Finding a crystal with a given maximum zone-centre phonon frequency without LO shift among crystals that contain lead

Here we search for a maximum zone-centre phonon frequency without LO shift of 665.5 cm⁻¹, within 30.0 cm⁻¹, among 14 crystals that contain lead. Candidates are calculated one at a time with PBEsol in the unnamed plane-wave code. From earlier calculations we already know the volume per atom of every candidate. Here they are:

\begin{tabular}{lrr}
\hline
candidate & structure & volume per atom (Å³) \\
\hline
Pb5SeS4 & C2/m & 26.23 \\
CdPbSeS & P4/mmm & 24.18 \\
ScTaPb2O6 & I4/m & 13.18 \\
Ca2FePbO6 & I4/m & 12.01 \\
Sn5PbTe6 & C2/m & 31.44 \\
PbTe & rock salt & 33.41 \\
Pb5Br8Cl2 & P4/n & 29.36 \\
Sn5PbS6 & C2/m & 23.97 \\
PbIF & P4/nmm & 26.36 \\
Sn5PbSe6 & C2/m & 26.63 \\
Sr4SnPbO8 & C2/m & 15.37 \\
Pb8Te4SeS3 & R-3m & 29.67 \\
TlIr2Pb2 & P-3m1 & 21.38 \\
TiSnPb2O6 & Amm2 & 13.10 \\
\hline
\end{tabular}

We pick candidates with one trend in mind. In earlier results for crystals that contain lead, a larger volume per atom mostly came with a lower maximum zone-centre phonon frequency without LO shift.

Our first run is for Pb8Te4SeS3, which gives 162.1 cm⁻¹.

The value is too low, so we choose Sr4SnPbO8, which has a smaller volume per atom of 15.37 Å³. The calculation gives 675.8 cm⁻¹.

The result is within the tolerance, and this crystal is the one the search was after.